# Crystals of space group Cm: screening by bulk modulus

The aim is to identify, among 12 crystals of space group Cm, a crystal with a bulk modulus within 6 GPa of 279 GPa. The bulk modulus is obtained with PET-OMAD-S in UPET for a single candidate at a time.

The volume per atom of each candidate, known from earlier calculations, is listed in the table below.

| candidate | volume per atom (Å³) |
|---|---|
| TaNbSb2 | 20.72 |
| Mg6Sb3As | 24.53 |
| Mg6Cd2SeS7 | 23.52 |
| TaW2Si3 | 14.67 |
| B6AsP5 | 11.87 |
| ZnCd4Se4S | 26.11 |
| Si4Ge2SnC3 | 15.09 |
| Al6As5P | 22.45 |
| Al3In2Sb2P3 | 25.59 |
| HfNb5C3N3 | 10.98 |
| Si4GeSn2C | 20.63 |
| Al3CuAg | 15.02 |

Among crystals of space group Cm, a larger volume per atom has generally gone together with a lower bulk modulus in earlier results, and the search makes use of this.

The first candidate is Al3CuAg, for which the bulk modulus comes out as 99 GPa.

The value lies below the target. The search therefore turns to HfNb5C3N3, whose volume per atom of 10.98 Å³ is smaller, and obtains 275 GPa.

The search thus ends with this crystal, whose value matches the target of 279 GPa within the tolerance.